The volume per atom of PdMoGe (P-62m) is to reach 15.66 Å³, within 0.04 Å³, by choice of the biaxial strain in the (10-10) plane. Runs use PET-OMat-S in UPET. Runs are possible only at the following settings: -3, -1.5, 0, +1.5 and +3 %.

At 0 % the result is 15.45 Å³. So far the result is too low, and because stretching a crystal usually gives it more volume, the search moves to +1.5 %: 15.66 Å³. The result is within the tolerance, and the search stops.